Which biaxial strain in the (0001) plane gives Ga2PN (P3m1) a mean nearest-neighbour distance of 2.0602 Å, to within 0.0020 Å? This is determined by calculations with PBEsol in VASP 6.6.1. Calculations are limited to -3.6, -2.4, -1.2 and 0 %.

A first calculation at 0 % yields 2.0635 Å.

Stretching a crystal usually moves its atoms apart. With the value too high, −1.2 % is the next setting, and it yields 2.0552 Å. The search ends without a match. Interpolating linearly between −1.2 % and 0 % puts 2.0602 Å near −0.5 %, but no available setting lies there. 0 % comes closest, at 2.0635 Å.